## Finding a crystal with a chosen Debye temperature among crystals that contain antimony

Which of 15 crystals that contain antimony has a Debye temperature of 252 K, within 6 K? We calculate the Debye temperature with PET-OMat-S in UPET 0.3.1, one candidate at a time.

The table below gives the volume per atom for each candidate, taken from earlier calculations.

| candidate | volume per atom (Å³) |
|---|---|
| Ga6Sb3AsP2 (P31m) | 25.86 |
| Al3In5Sb6P2 (Pm) | 31.21 |
| B7Sb2As2P3 (R3m) | 14.25 |
| ErSbO4 (I-4m2) | 15.04 |
| Al6Sb3As2P (P3m1) | 26.29 |
| Cs4Sb3AsP2 (Cm) | 45.85 |
| Ti4Co3IrSb4 (P-43m) | 17.76 |
| Al2GaInSb4 (P-42m) | 31.68 |
| AlGa5Sb4As2 (Cm) | 27.86 |
| Al2InSb2As (P3m1) | 29.96 |
| GaSb (wurtzite) | 30.04 |
| SiSb (rock salt) | 22.39 |
| Al2SbP (P-4m2) | 25.19 |
| Al3SbAsP (P3m1) | 24.67 |
| Al5Sb3As2 (I-4m2) | 27.43 |

When choosing among crystals that contain antimony, it helps that a larger volume per atom has mostly gone with a lower Debye temperature in earlier results for such crystals. We let this guide the search. Our first calculation is for Al2SbP, with a result of 363 K. The result is above the target. We therefore move to a larger volume per atom and try Al2GaInSb4 (31.68 Å³), which gives 241 K. Joining the last two results with a straight line points to a volume per atom of about 31.09 Å³. Among the remaining crystals, Al3In5Sb6P2 is closest with 31.21 Å³. It yields 234 K. With Al3In5Sb6P2 we ended up further from the target, contrary to the rule of thumb. Clearly volume per atom does not decide everything, and we continue. We are too low, which points to a crystal with a smaller volume per atom. With 29.96 Å³, Al2InSb2As fits, and it gives 256 K. That makes this crystal the one we wanted, and the search is done.